Using PET-OMAD-S in UPET, we look for the biaxial strain in the (0001) plane at which the density of ZnO (wurtzite) equals 5.78 g/cm³ to within 0.01 g/cm³. Keep in mind that calculations are available only at -1.5, -1, -0.5 and 0 %, so the answer has to be one of these settings.

A first run at -1.5 % gives 5.81 g/cm³. So far the result is too high. Recall that stretching a crystal usually lowers its density. Following that, we try -0.5 % next and obtain 5.75 g/cm³. A straight line through the last two runs reaches the target at about -1.00 %. The nearest available setting is -1 %, which gives 5.78 g/cm³. That is within the tolerance, which ends the search after three runs.